This search covers 14 crystals of space group P4/mmm. It looks for a bulk modulus of 151 GPa, within 7 GPa. Each run is a SevenNet-l3i5 calculation in SevenNet 0.13.0 for a single candidate. Earlier calculations give the volume per atom for every candidate. The table lists them.

```
candidate   volume per atom (Å³)
NaLaRu2O6                  12.43
CsRbBr2                    39.79
LaVSO2                     14.96
Sr2Ti2O5                   13.43
InAgO                      17.37
Mg2SnPI3                   29.86
Cu7Ir                      12.32
Ti2MnCo                    13.17
GaAlAs2                    19.00
Ba3ZrHf2O9                 15.04
FeCo2Ni                    10.33
SnPbSO2                    17.40
RbLaHf2S6                  24.45
Al8NiCuW2                  17.68
```

Earlier results for crystals of space group P4/mmm show a trend. Those with a larger volume per atom mostly have a lower bulk modulus. This guides the choice of candidates.

1. The search starts with Ti2MnCo. The calculated bulk modulus is 207 GPa.
2. The last result is too high. A crystal with a larger volume per atom is next. This is InAgO, with a volume per atom of 17.37 Å³. It gives 49 GPa.
3. Linear estimate: volume per atom of about 14.66 Å³. Nearest remaining candidate: LaVSO2, at 14.96 Å³. Result: 154 GPa.

This crystal is the one sought. The search ends after three runs.